# Identification of a crystal with a specified gap between filled and empty levels among oxygen-doped crystals that contain sulfur

A crystal with a gap between filled and empty levels of 2.0 eV, within a tolerance of 0.1 eV, is sought among 13 oxygen-doped crystals that contain sulfur. Calculations are performed one crystal at a time, with r2SCAN in the unnamed code.

For each candidate, the change in volume per atom has been obtained in earlier calculations. These values are listed here.

```
candidate     crystal structure                     defect  change in volume (%)
CdAg2SnSe2S2               Fmm2  O-doped, cell of 32 atoms                  -2.6
PdS                      P4_2/m  O-doped, cell of 32 atoms                  -2.3
ZnAg2SiS4                    Pc  O-doped, cell of 32 atoms                  -1.6
Cu2ZnSnS4                   I-4  O-doped, cell of 32 atoms                  -1.5
BaAl2Se2S2                 Cccm  O-doped, cell of 28 atoms                  -2.2
CuBS2                     I-42d  O-doped, cell of 32 atoms                  -1.1
CaCu2S2                   P-3m1  O-doped, cell of 45 atoms                   0.8
KCSN                       Pbcm  O-doped, cell of 32 atoms                   0.0
Ag2HgSiSe2S2                 C2  O-doped, cell of 32 atoms                  -2.3
AgSbS                      Pnma  O-doped, cell of 24 atoms                  -3.1
In2Ag2Se3S                   C2  O-doped, cell of 32 atoms                  -3.0
ScZrAgS4                   Imma  O-doped, cell of 28 atoms                  -2.3
LiScS2                     R-3m  O-doped, cell of 52 atoms                  -0.7
```

Earlier results for oxygen-doped crystals that contain sulfur show that those with a larger change in volume per atom mostly have a larger gap between filled and empty levels. This is used to guide the choice of candidates. O-doped CdAg2SnSe2S2 was calculated first and yielded 0.2 eV. To bring the value up, the next pick had a larger change in volume per atom. It was O-doped LiScS2, whose change in volume per atom was -0.7 %, and the result was 2.0 eV. This is within the tolerance of the target, so this crystal is the one sought, and the search was ended after two runs.